Which of the 11 crystals that contain sodium reaches a maximum zone-centre phonon frequency without LO shift of 557.0 cm⁻¹, within 30.0 cm⁻¹? The candidates are calculated in turn with r2SCAN, using the unnamed plane-wave code. The following table gives the mean nearest-neighbour distance of the candidates, as obtained in earlier calculations.

| candidate | mean nearest-neighbour distance (Å) |
|---|---|
| NaMgAs (P4/nmm) | 2.7740 |
| Na3PO4 (I-42m) | 1.8272 |
| Na3Bi (P6_3/mmc) | 3.1730 |
| NaInTe2 (I4/mcm) | 3.0105 |
| Na3CrF6 (P-31c) | 2.0156 |
| Na2PtO2 (Immm) | 2.1549 |
| NaIn (Fd-3m) | 3.1727 |
| KNa2Cl3 (Immm) | 2.8282 |
| Na2TaNbO6 (P4/mmm) | 2.1352 |
| Na2O (Pn-3m) | 2.1601 |
| NaLiSc2Te4 (P4/mmm) | 2.9144 |

For crystals that contain sodium, earlier results indicate that a larger mean nearest-neighbour distance mostly goes with a lower maximum zone-centre phonon frequency without LO shift, and the choice of candidates is guided by this. Starting with NaMgAs, the maximum zone-centre phonon frequency without LO shift is found to be 315.6 cm⁻¹. The value is below the target, which points to a smaller mean nearest-neighbour distance. Accordingly, Na2O (mean nearest-neighbour distance 2.1601 Å) is calculated and gives 441.4 cm⁻¹. This is too low, so a crystal with a smaller mean nearest-neighbour distance is chosen next: Na3CrF6, with a mean nearest-neighbour distance of 2.0156 Å. It gives 609.2 cm⁻¹. A linear estimate from the last two results suggests a mean nearest-neighbour distance of about 2.0606 Å. The closest remaining candidate is Na2TaNbO6, at 2.1352 Å, which yields 895.8 cm⁻¹. This departs from the rule of thumb: Na2TaNbO6 lies further from the target. The mean nearest-neighbour distance is thus not the only factor, and the search proceeds. Since the value lies above the target, Na2PtO2 follows, with its larger mean nearest-neighbour distance of 2.1549 Å. It yields 557.6 cm⁻¹. Since this is within the tolerance, this crystal is the one that was looked for.